**TaSnS4 (single layer): adjusting share of S replaced by Se to reach a set mean nearest-neighbour distance**

This search aimed to find the share of S replaced by Se that brings the mean nearest-neighbour distance of TaSnS4 (single layer) to 2.490 Å, within 0.004 Å. All runs used PBEsol in VASP. The possible settings were 0, 37.5, 50, 87.5 and 100 %, and runs were restricted to these.

We started at 50 %, which gave 2.541 Å. The value was above the target. Since the direction was not yet known, we tried 0 % next and got 2.479 Å. The target lay between the results at 0 % and 50 %, so the next run was at 37.5 %, between the two. It gave 2.500 Å. No setting met the target. 0 % and 37.5 % are neighbours among the available settings and their results bracket 2.490 Å, but neither was within the tolerance. The closest was 37.5 %, with 2.500 Å. A straight line between the two results reaches the target at about 20 %.

The table below lists every run in the order it was carried out.

\begin{tabular}{lr}
\hline
share replaced (\%) & mean nearest-neighbour distance (Å) \\
\hline
50 & 2.541 \\
0 & 2.479 \\
37.5 & 2.500 \\
\hline
\end{tabular}